At which share of S replaced by Te does Li3NbS4 (P-43m) reach a volume per atom of 32.2 Å³, within 0.4 Å³? This is answered with PBEsol calculations in VASP. Only the settings 0, 25, 50, 75 and 100 % are available for calculation.

Run 1 is at 100 % and gives 34.5 Å³. At the starting setting, which lies at one end of the range, the value came out too high. All remaining candidates lie on one side of this setting. Of these, 50 % was run next. Its result is 30.4 Å³.

A straight line through the last two runs reaches the target at about 72 %. The nearest available setting is 75 %, which gives 32.1 Å³. This result matches the target of 32.2 Å³ within the tolerance. The search ends here, after three runs.